### Worked example: the share of In replaced by Al at which In3P2N (Pm) reaches a given density

We wish to know the share of In replaced by Al at which the density of In3P2N (Pm) comes to 3.2 g/cm³, give or take 0.1 g/cm³. Calculations with r2SCAN, carried out in VASP, will settle the question. The settings at which a run can be made are 0, 33.3, 66.7, 83.3 and 100 %, and none besides.

At 33.3 % the calculation gives 4.6 g/cm³. We are above the target, but with only one point we cannot say which way to move. A run at 66.7 % gives 3.7 g/cm³. A linear estimate from the last two runs puts the target at roughly 85 %. The nearest setting we can use is 83.3 %, and there the result is 3.2 g/cm³. We are within the tolerance, so the search is complete.